**The density of crystals that contain copper and the search for a target value**

Which of 13 crystals that contain copper has a density of 4.271 g/cm³, within 0.100 g/cm³? To find out, the density is calculated with PBEsol in Quantum ESPRESSO for one candidate at a time.

As a guide, the following table lists the known mean atomic mass of each candidate.

```
candidate,structure,mean atomic mass (u)
CoCuRh4O8,F-43m,47.29
Zr5CuSn3,P6_3/mcm,97.31
Zn2NiCu,P4/mmm,63.25
Na2CuO2,P-3m1,28.30
Al2Cu,Cmmm,39.17
CuAsPI,Pmm2,74.09
Ti2Al2Cu,R3m,42.65
Cu6SeS5,Cm,51.71
ScCd2CuS4,I-42m,57.70
ScInCu2,Heusler,71.72
MgCuF3,cubic perovskite,28.97
BaLaCuBO5,P4bm,47.84
NaCu7O4,C2/m,44.32
```

Among crystals that contain copper, a higher mean atomic mass mostly goes with a higher density, as earlier results show. This tells us which candidates to try first.

The search opens with Zr5CuSn3, which gives 7.883 g/cm³. To bring the value down, the next candidate is ScCd2CuS4, with a lower mean atomic mass, namely 57.70 u. Its result is 4.274 g/cm³. This is close enough to the target of 4.271 g/cm³, so this is the crystal we set out to find.